# Finding the right biaxial strain in the (100) plane for a chosen volume per atom in Ni3Sn3Sb (Cm)

The question here is which biaxial strain in the (100) plane brings the volume per atom of Ni3Sn3Sb (Cm) to 18.57 Å³, within 0.01 Å³. We answer it with PET-OMat-S calculations in UPET 0.3.1. Only 0, +0.5, +1 and +1.5 % are available as settings for the runs.

At +1 %, the first calculation comes out at 18.47 Å³. With the current value too low, we can use a simple physical fact. Stretching a crystal usually gives it more volume. Following this, the search moves to +1.5 % and obtains 18.57 Å³. That is within the tolerance, so the search ends here after two runs.